This section searches 9 crystals of space group Pm for one whose volume per atom equals 11.5 Å³, allowing a deviation of 0.4 Å³. Each candidate is calculated separately in VASP 6.6.1 with PBEsol. The table below gives the mean atomic mass of the candidates, known before the search begins.

| candidate | mean atomic mass (u) |
|---|---|
| La8Se3N4O3 | 80.68 |
| Ga6SbAsP4 | 61.58 |
| MgZnCu2O4 | 35.10 |
| ZrGeSn2O8 | 44.11 |
| Co6NiCu | 59.48 |
| Ga2B2SbAsN2 | 48.22 |
| VPt7Si5Ge3 | 110.93 |
| Ni2IrMoSi4 | 64.74 |
| Al5CoCuIrRu2 | 65.17 |

In selecting candidates, use is made of the observation, based on earlier results for crystals of space group Pm, that a higher mean atomic mass is mostly associated with a larger volume per atom.

The search begins with La8Se3N4O3, for which the calculation gives 21.6 Å³. Since the result exceeds the target, the next candidate is chosen with a lower mean atomic mass. This is MgZnCu2O4, with a mean atomic mass of 35.10 u, and its calculation yields 11.5 Å³. With this result, the crystal sought has been found, the target of 11.5 Å³ having been met after two runs.